Task: find the pressure at which the change in volume per atom of YNi4B (P6/mmm) reaches -4.6 %, within 0.2 %. Each run calculates the change in volume per atom with r2SCAN in VASP 6.6.1. Each run must use one of the following settings: 2.5, 5, 7.5 and 10 GPa.

A first run at 5 GPa yields -2.7 %. To find the direction from a result that is too high, a second run is made at 7.5 GPa, giving -3.9 %.

Drawing a straight line through the last two runs puts the target at about 9.0 GPa. The run at 10 GPa, nearest to it, gives -5.1 %. The search ends without a match: the results for 7.5 GPa and 10 GPa, adjacent settings, lie on either side of -4.6 %, yet both miss the tolerance. 10 GPa comes closest, giving -5.1 %. Interpolating linearly between them gives about 9.0 GPa.